Using the unnamed code with PBEsol, a series of runs is made to locate the share of Co replaced by Ni at which the longitudinal speed of sound of Ti2CoW (P4/mmm) matches 5.28 km/s to within 0.01 km/s. Runs may be carried out at 0, 33.3, 66.7 and 100 %, and at no other settings.

A first calculation at 0 % returns 5.39 km/s. The first run was made at one end of the range of settings, and its value came out too high. Only settings on one side of it therefore remain, so 66.7 % was run next, giving 5.28 km/s. This falls within tolerance, so the search is complete after two runs.